Search among films with (10-10) faces that contain sulfur for a given ionisation energy

Among 11 films with (10-10) faces that contain sulfur, we look for one with an ionisation energy of 5.81 eV, to within 0.08 eV. Candidates are calculated one after another with PBE in GPAW 26.7.0. From earlier calculations, the band gap of every candidate is known. The values are:

```
candidate,crystal structure,film,band gap (eV)
CdS(10-10),wurtzite,7.3 Å,1.6
Ge2TeS(10-10),–,"7 Å, S at the surface",0.2
ScInS3(10-10),P6_3/mmc,3.6 Å,0.7
ZnS(10-10),P6_3mc,16.7 Å,1.8
Cd2SeS(10-10),–,"8 Å, S at the surface",1.5
NaS(10-10),P-62m,17.7 Å,0.3
GaInS3(10-10),R32,5.6 Å,1.9
Zn3TeS2(10-10),–,"10 Å, Te at the surface",0.8
Cd6TeSe2S3(10-10),P31m,6.5 Å,1.8
Zn3Te2S(10-10),–,"11 Å, S at the surface",1.3
PbS(10-10),P6_3mc,3.6 Å,0.8
```

Within films with (10-10) faces that contain sulfur, earlier results show that candidates with a larger band gap mostly have a higher ionisation energy. The next candidate is chosen accordingly. The first candidate is Zn3TeS2(10-10). Its ionisation energy comes out at 4.44 eV. Since the value is below the target, we move to a larger band gap and take ZnS(10-10), whose band gap is 1.8 eV. The result is 5.82 eV. This is the crystal that was looked for. The search took two runs.